### Finding a suitable formation energy among crystals of space group C222 that contain oxygen

The task was to find which of 11 crystals of space group C222 that contain oxygen had a formation energy of -3.41 eV/atom, within 0.08 eV/atom. The formation energy was calculated with PBE in CP2K 2026.2 for one candidate at a time.

The following table gives the mean nearest-neighbour distance of the candidates, which had been calculated earlier.

| candidate | mean nearest-neighbour distance (Å) |
|---|---|
| Si4GeSnO12 | 1.650 |
| ZrHf2TaO8 | 2.039 |
| Zr3HfO8 | 2.075 |
| Nb3VO8 | 1.987 |
| HfSi2O6 | 1.661 |
| Ge2SnO6 | 1.779 |
| ZrTiGe2O8 | 1.948 |
| ZrTi3O8 | 1.957 |
| WGe2O6 | 1.790 |
| ZrHf2TiO8 | 2.013 |
| GeC2O6 | 1.440 |

Earlier results for crystals of space group C222 that contain oxygen showed that those with a larger mean nearest-neighbour distance mostly had a lower formation energy, and this was used to guide the choice of candidates.

I started with HfSi2O6, which gave -2.95 eV/atom. To bring the value down, a candidate with a larger mean nearest-neighbour distance was needed. The choice was Ge2SnO6, at 1.779 Å, and its result was -1.30 eV/atom. With Ge2SnO6, the value moved away from the target instead of toward it. This showed that the mean nearest-neighbour distance alone did not decide the result, and the search was continued. Since the result was above the target, I moved to a larger mean nearest-neighbour distance and took Zr3HfO8 (2.075 Å). This gave -3.45 eV/atom. The search finished with Zr3HfO8, whose result of -3.45 eV/atom met the target after three runs.